# Screening crystals that contain sulfur by minimum direct gap

Among 16 crystals that contain sulfur, the target is a minimum direct gap of 0.607 eV to within 0.050 eV. Calculations use SCAN in VASP and treat one candidate at a time. The structures had been relaxed with r2SCAN+rVV10 before these calculations.

The mean atomic mass of each candidate is known in advance:

| candidate | structure | mean atomic mass (u) |
|---|---|---|
| Mo4Te4Se3S | Cm | 96.93 |
| PtS2 | P6_3mc | 86.40 |
| Mn2P2Se3S3 | R3 | 50.49 |
| Ni2P2Se3S3 | R3 | 51.24 |
| GeSnTeS | R3m | 87.75 |
| PtSnS4 | P2/m | 73.67 |
| TiS2 | P6_3mc | 37.33 |
| Pb4Bi2Te2S5 | R-3m | 127.87 |
| Pb8Te3Se4S | Pm | 149.27 |
| WMo3Te5S3 | Cm | 100.49 |
| GeSnSeS | P2_1/m | 75.59 |
| Ge8Te3Se4S | Pm | 81.99 |
| SnS | Cmcm | 75.38 |
| HfPtS4 | P-3m1 | 83.64 |
| W2Mo2Te5Se2S | Cm | 115.63 |
| ZrS2 | P6_3mc | 51.78 |

Earlier results show a trend for crystals that contain sulfur. Those whose mean atomic mass is higher mostly have a smaller minimum direct gap, and this guides the selection.

For PtSnS4, the first candidate, the minimum direct gap comes out at 1.695 eV. Since the value is above the target, the next candidate has a higher mean atomic mass: Pb8Te3Se4S at 149.27 u, giving 0.494 eV. Since the value is below the target, the next candidate has a lower mean atomic mass: Pb4Bi2Te2S5 at 127.87 u, giving 0.575 eV. This crystal meets the target of 0.607 eV, and the search stops here.